I search for the biaxial strain in the (0001) plane that gives Si5PbN8 (R-3m) a density of 5.657 g/cm³ (tolerance 0.010 g/cm³), calculating with PBE in GPAW 26.7.0. I can only run the calculations at -1.5, -0.75, 0, +0.75 and +1.5 %.

Run 1, at +0.75 %, gives 5.586 g/cm³.

The value so far is too low. Since stretching a crystal usually lowers its density, I moved to -0.75 %, which gives 5.724 g/cm³.

A straight line through the last two runs reaches the target at about -0.02 %. The nearest available setting is 0 %, which gives 5.654 g/cm³.

That is within the tolerance, so I stop here after three runs.